## How the lattice parameter a of YSe (rock salt) depends on pressure: status of the search

My target is a lattice parameter a of 5.6624 Å for YSe (rock salt), with a tolerance of 0.0050 Å. I vary the pressure and calculate each setting with r2SCAN in GPAW. I have set up calculations at 0, 1.5, 3 and 4.5 GPa only. Settings between these values are not possible.

At 0 GPa I get 5.7547 Å.

The value so far was too high. Since pressure usually shortens the lattice parameters, I moved to 3 GPa, on the side this points to, and obtained 5.6917 Å.

The linear estimate from the last two runs is about 4.4 GPa. At 4.5 GPa, the nearest setting I can use, the result is 5.6634 Å.

This is within the tolerance, so I stopped the search after three runs.